**Finding the share of Ga replaced by In at which GaS (R-3m) reaches a target bulk modulus**

For GaS (R-3m), we searched for the share of Ga replaced by In yielding a bulk modulus of 31.3 GPa within 0.4 GPa, with each run calculated at the r2SCAN+D3(BJ) level in VASP 6.6.1. Runs can be carried out only at 0, 25, 50, 75 and 100 %, with no intermediate settings.

The search starts at 50 % with a result of 33.6 GPa.

This is too high, and since a single run does not show which direction to take, a second run was made at 100 %, giving 31.2 GPa.

The value is within the tolerance, which ends the search.

Interpolation between the runs places the setting for exactly 31.3 GPa at roughly 97.9 %.